For SiGe3 (P-4m2), the biaxial strain in the (001) plane is varied until the maximum zone-centre phonon frequency without LO shift equals 375.92 cm⁻¹ within 1.00 cm⁻¹. All runs use PBE in VASP 6.6.1. Only the settings 0, +1.2, +2.4 and +3.6 % can be used for runs.

The first run is made at 0 %. Result: 382.52 cm⁻¹.

The result from the first run, made at one end of the settings, is too high. The search is thus confined to one side, and +1.2 % follows. The value obtained is 375.23 cm⁻¹. This result lies within the tolerance, so no further runs are needed. Total: two runs.